**ScGa3 (Cu3Au type): adjusting biaxial strain in the (111) plane to reach a set maximum zone-centre phonon frequency without LO shift**

Goal: a maximum zone-centre phonon frequency without LO shift of 269 cm⁻¹ (within 1 cm⁻¹) for ScGa3 (Cu3Au type), reached by changing the biaxial strain in the (111) plane. Calculations were done with PBEsol in the unnamed code. Calculations could be set up at -2.25, -1.5, -0.75 and 0 % and at no other settings.

We started at 0 %, which gave 255 cm⁻¹. After the first run at the end of the range gave too low a value, the only settings left were on one side of it. We ran -1.5 % next. The result was 269 cm⁻¹. This was close enough to 269 cm⁻¹, which ended the search after two runs.